At which strain along [11-20] under uniaxial stress does the uniaxial stress of Bi2Te3 (R-3m) reach 1.4 GPa, within 0.2 GPa? Calculations with r2SCAN+D3(BJ) in the unnamed plane-wave code answer this. Runs can only be done at -3, -1.5, +1.5 and +3 %.

At -3 %, the first value is -1.6 GPa. So far the result is too low. It is known that more stretching needs more tensile stress. This points to -1.5 % as the next setting, which gives -0.8 GPa. By a linear estimate from the last two runs, the target lies at about +2.6 %. The next run uses the nearest setting, +3 %, and gives 1.4 GPa. This is within the tolerance. The search is complete.